The question addressed here is at which strain along [0001] under uniaxial stress the density of Al3InN4 (P3m1) comes to 4.433 g/cm³, allowing a deviation of 0.005 g/cm³. Calculations with PET-OMat-S, run in UPET 0.3.1, are used to answer it. Calculations in this data set can be run only at -3.6, -2.4, -1.2 and 0 %, and no intermediate settings are available.

Starting at 0 %, the value obtained is 4.393 g/cm³.
The value so far was too low, and since stretching a crystal usually lowers its density, the search moved to -2.4 %, which gave 4.449 g/cm³.
According to a linear estimate based on the last two runs, the target is reached at about -1.7 %. The nearest available setting is -1.2 %, where the result is 4.423 g/cm³.
Although the target of 4.433 g/cm³ lies between the results of -2.4 % and -1.2 %, which are neighbours among the available settings, neither result is within the tolerance, so no setting was found. Of the two, -1.2 % is closer, at 4.423 g/cm³, and a straight line through both results reaches the target near -1.7 %.

The following table records each of the runs described above, kept in the order in which they were made.

| strain (%) | density (g/cm³) |
|---|---|
| 0 | 4.393 |
| -2.4 | 4.449 |
| -1.2 | 4.423 |